### Searching among crystals of four elements for a target volume per atom

We have 13 crystals of four elements and want one with a volume per atom of 10.54 Å³, give or take 0.50 Å³. The volume per atom is calculated with optB88-vdW, using CP2K, for one crystal at a time.

The mean atomic mass of all candidates is known beforehand and is given in the table.

| candidate | mean atomic mass (u) |
|---|---|
| ZnGe4PbN2 (P-6m2) | 73.89 |
| Si3Ge5Pb3C (P3m1) | 90.08 |
| TaMoTe3S (P3m1) | 115.29 |
| K2NaRhF6 (Fm-3m) | 31.81 |
| HfTi3CN3 (R3m) | 47.02 |
| GeSnPbC (Pmm2) | 102.64 |
| V2W2Si5Ge3 (Pm) | 68.99 |
| AlInSb2N4 (P3m1) | 55.17 |
| SnGeSiC (P3m1) | 57.86 |
| V2WMoS8 (Pmm2) | 53.18 |
| ZrHfBr7Cl (P1) | 86.45 |
| Al2GaInSe6 (P-3m1) | 71.23 |
| ReMoP2I2 (Pmc2_1) | 99.65 |

We can use what is known about crystals of four elements. In earlier results, those with a higher mean atomic mass mostly had a larger volume per atom, and we choose the next candidate accordingly.

We begin with ZnGe4PbN2, which gives 18.55 Å³. Since we are above the target, we move to a lower mean atomic mass. The candidate is HfTi3CN3 (47.02 u), and it gives 10.27 Å³. This result agrees with 10.54 Å³ within the tolerance, and the search ends with this crystal after two runs.